## Screening crystals of space group Imm2 for a target volume per atom

I search 11 crystals of space group Imm2 for a volume per atom of 18.534 Å³, within 0.700 Å³. Each candidate gets its own MACE-MPA-0 calculation in MACE. I start from the known mean atomic mass of the candidates, listed here.

| candidate | mean atomic mass (u) |
|---|---|
| Ga5As4P | 67.9 |
| TiTaWC3 | 74.8 |
| CoNiCu | 60.4 |
| Al4GaAs3P2 | 46.4 |
| Al2InP3 | 43.6 |
| LuYGa2O6 | 49.9 |
| Zn2BeO3 | 31.3 |
| AlGa2As2N | 55.0 |
| BaSrSn | 114.6 |
| AlGa4Sb3As2 | 82.1 |
| Cu2GeTe3 | 97.1 |

Earlier results for crystals of space group Imm2 show that those with a higher mean atomic mass mostly have a larger volume per atom, and I use that to guide the choice. Ga5As4P goes first, at 23.040 Å³. The value is too high. Next is AlGa2As2N, with a lower mean atomic mass of 55.0 u, and it gives 18.544 Å³. This meets the target 18.534 Å³ within the tolerance, and the search ends with this crystal.